# Search over share of Zn replaced by Cd for a set effective hole mass of MgZn3O4 (Amm2)

The effective hole mass of MgZn3O4 (Amm2) should come to 0.62 mₑ (tolerance 0.02 mₑ). The share of Zn replaced by Cd is varied, and each setting is calculated with r2SCAN in VASP. The available settings are 0, 33.3, 66.7 and 100 %, and no others can be run.

Run 1, at 66.7 %, yields 0.55 mₑ.

Too low so far, and one run does not show which way to go. A second run at 0 % gives 0.74 mₑ.

Straight-line estimate: 42 %. The run at 33.3 %, nearest to it, yields 0.66 mₑ.

Result: no setting found. The target, 0.62 mₑ, lies between what 33.3 % and 66.7 % give. These two are neighbours and both fall outside the tolerance. Of the two, 33.3 % is closer, at 0.66 mₑ. A linear estimate places the target near 45 %.